Our task is to find the strain along [001] under uniaxial stress for which the density of PbGeO3 (cubic perovskite) comes to 9.56 g/cm³, allowing a deviation of 0.01 g/cm³. The calculations are done with PBEsol in ABINIT. Only a fixed set of settings is available for the runs, namely -2, -1, 0, +1 and +2 %.

Our first calculation is at 0 %. The result is 9.61 g/cm³.

The result so far is too high. Since stretching a crystal usually lowers its density, the next setting should lie on the side that corrects this, so we ran +1 %, which gave 9.57 g/cm³.

This meets the target within the tolerance, and the search stops here. All together, two runs were made.